## Selection of a crystal by mean nearest-neighbour distance from crystals that contain indium

Calculations with PBE+D3(BJ) in GPAW were made for one candidate after another, to find among 16 crystals that contain indium one with a mean nearest-neighbour distance of 2.4039 Å within 0.0400 Å.

For all candidates, the mean atomic mass had been known in advance:

```
candidate,structure,mean atomic mass (u)
AlInAsP,Pmm2,62
InSb3Te4Se2,Cm,115
GaInBAs3,P6_3mc,70
GaInTeSe,P6_3mc,98
GaIn2S4,P3m1,61
In8Se5S3,P3m1,88
InB5N6,R32,21
In4Se3S,C2/m,91
InTe,R3m,121
AlInBiSb,Pmm2,118
GaIn3Se4,Pm,91
In4Te2SeS,Pm,103
InCuSe2,P-4m2,84
VInTe4,P-6m2,113
GaInP2,P-4m2,62
InB7P8,P-6m2,27
```

Among crystals that contain indium, a higher mean atomic mass had mostly gone with a larger mean nearest-neighbour distance in earlier results, and the candidates were chosen accordingly. The search started with InB7P8, for which the result was 1.9001 Å. This was too low, so a crystal with a higher mean atomic mass came next: GaInBAs3, with 70 u. It gave 2.3815 Å. This crystal was the one sought, and no further candidates were examined.